## Screening crystals that contain oxygen for a target band gap

Goal: among 13 crystals that contain oxygen, find one with a band gap of 2.5 eV within 0.3 eV. The band gap is computed with HSE06 in VASP for one candidate after another.

Known values of the mean atomic mass for all candidates:

```
candidate  structure  mean atomic mass (u)
SiO2          P6_322                  20.0
Mg2SO          P-4m2                  24.2
BaO        rock salt                  76.7
SnO         P6_3/mmc                  67.4
MgHgO2         P-4m2                  64.2
PbO           P4/nmm                 111.6
SiO2        P4_32_12                  20.0
TaO2        P4_2/mnm                  71.0
MgO        rock salt                  20.2
HfO2          rutile                  70.2
SrO        NiAs type                  51.8
In2O3           R-3c                  55.5
MnO          WC type                  35.5
```

Earlier results for crystals that contain oxygen show that those with a higher mean atomic mass mostly have a smaller band gap. This relation guides the choice among the candidates. The first calculation, for MnO, gives a band gap of 1.3 eV. That is too low, so the next candidate should have a lower mean atomic mass. I chose Mg2SO, whose mean atomic mass is 24.2 u. It gives 2.6 eV. This crystal meets the criterion, so I stopped after two runs.